The question is which of 11 films with (100) faces that contain lead has a work function of 3.0 eV, within 0.1 eV. We calculate the work function one candidate at a time, with PBE in Quantum ESPRESSO 7.5. Earlier calculations give the mean nearest-neighbour distance of each candidate, as listed below.

```
candidate,crystal structure,film,mean nearest-neighbour distance (Å)
Sr2Pb3(100),P4/mbm,16.9 Å,3.280
CdPtPb(100),P4/nmm,14.2 Å,2.779
Ge3SnPb2(100),I-4m2,9.0 Å,2.751
Pd2PbAs2(100),P4/nmm,8.8 Å,2.628
SnPb4Se5(100),I4/mmm,6.6 Å,2.872
CaMn2Pb2(100),I4/mmm,4.5 Å,2.919
PdSn2Pb2(100),P2/c,6.0 Å,2.842
Hf2SiPb(100),Pmn2_1,4.0 Å,2.770
Zr2SiPb(100),Pmn2_1,8.0 Å,2.755
PdPb2(100),I4/mcm,10.5 Å,2.876
Pb6SeS5(100),C2/m,6.4 Å,2.689
```

In earlier results for films with (100) faces that contain lead, the mean nearest-neighbour distance and the work function mostly move in opposite directions: a larger mean nearest-neighbour distance tends to come with a smaller work function. This informs which candidate we take. The search begins with PdPb2(100), whose work function turns out to be 3.9 eV. That is too high, so we turn to a crystal with a larger mean nearest-neighbour distance: Sr2Pb3(100), whose mean nearest-neighbour distance is 3.280 Å. It gives 3.1 eV. That matches the target of 3.0 eV, so this crystal is the one sought.